# A target maximum atomic spin moment among crystals that contain nickel

Which of 11 crystals that contain nickel has a maximum atomic spin moment of 1.621 μB, within 0.100 μB? To find out, we calculate the maximum atomic spin moment with PW91 in SIESTA, one candidate at a time.

For each candidate, the density of states near the Fermi level is known from previous calculations. These values are collected here.

| candidate | DOS within 0.2 eV of the Fermi level (states/eV per atom) |
|---|---|
| Fe2Ni (I4/mmm) | 0.80 |
| Co2NiIr (Pmmm) | 1.50 |
| Fe2Co2NiPd3 (P2/m) | 0.90 |
| FeNi (CsCl type) | 1.57 |
| MnNiSb (half-Heusler) | 0.27 |
| MnNiPdPt (Pmmm) | 0.87 |
| LaNi5 (P6/mmm) | 0.97 |
| FeNi3 (Cmmm) | 1.04 |
| Fe2Ni (cubic Laves) | 0.83 |
| Ni3Pd (Cmmm) | 1.67 |
| NiPd (R-3m) | 1.62 |

Our choice was guided by earlier results for crystals that contain nickel, which show that those with a higher density of states near the Fermi level mostly have a smaller maximum atomic spin moment.

We start with Fe2Ni (cubic Laves). Its maximum atomic spin moment is 2.214 μB.

Since we are above the target, we look for a higher density of states near the Fermi level. For FeNi3 it is 1.04 states/eV per atom, and the result is 2.772 μB.

The result for FeNi3 does not fit the rule of thumb, since it lies further from the target than before. More than the density of states near the Fermi level must play a part, so we keep searching. Since we are above the target, we look for a higher density of states near the Fermi level. For Co2NiIr it is 1.50 states/eV per atom, and the result is 1.624 μB.

This crystal is therefore the one we set out to find, with 1.621 μB as the target, and no further candidates needed checking.